The question was at which biaxial strain in the (010) plane the density of TiWMo2Te8 (Pmm2) would come to 7.5 g/cm³, with a tolerance of 0.1 g/cm³. Calculations with rev-vdW-DF2 in VASP were used to answer it. Only the settings -1.5, 0, +1.5 and +3 % were accessible to the calculations.

A first run was made at 0 %. It gave 7.8 g/cm³. The next setting followed from physics: stretching a crystal usually lowers its density. As the value was too high, we ran +1.5 %, which gave 7.7 g/cm³. The result improved but still missed the target, so the search moved further, to +3 %, giving 7.5 g/cm³. This was close enough to the target, and we stopped the search at that point.